Question: which of 11 crystals of space group C2 that contain germanium reaches a density of 9.27 g/cm³, within 0.20 g/cm³? Candidates are taken one by one and calculated with MACE-MPA-0 in MACE. Each candidate's mean atomic mass is known beforehand:

| candidate | mean atomic mass (u) |
|---|---|
| W3Si5Ge | 85.0 |
| Zn2Ge2Sb3P | 84.0 |
| MgCu2GeSe2S2 | 55.8 |
| Ta2NbSi3Ge3 | 84.1 |
| ZrRuSi2Ge2 | 65.6 |
| Si4GeC3O16 | 19.9 |
| HfNbSi2Ge2 | 78.8 |
| NaGaSiGeO6 | 28.9 |
| Cd2Ge2Sb3P | 95.8 |
| Hg2Ge2Sb3P | 117.8 |
| Zn2Cu4SiGeS8 | 46.4 |

Earlier results for crystals of space group C2 that contain germanium show that those with a higher mean atomic mass mostly have a higher density. This guides the choice of the next candidate.

1. We start with ZrRuSi2Ge2. Its density comes out as 6.96 g/cm³.
2. Too low, so a higher mean atomic mass is wanted next. W3Si5Ge, with 85.0 u, gives 10.33 g/cm³.
3. A linear estimate through the last two points gives a mean atomic mass of about 78.9 u. The remaining crystal closest to that is HfNbSi2Ge2, at 78.8 u. It comes out at 8.10 g/cm³.
4. From the last two results, a straight line meets the target at a mean atomic mass of roughly 82.1 u. Among those left, Zn2Ge2Sb3P is nearest with 84.0 u, and its result is 5.22 g/cm³.
5. The calculation for Zn2Ge2Sb3P moved away from the target. The mean atomic mass does not decide everything, and the search continues from here. Since the value lies below the target, we take Ta2NbSi3Ge3, whose mean atomic mass is higher at 84.1 u. Its result is 9.14 g/cm³.

This crystal is the one that was looked for, so the search stops here.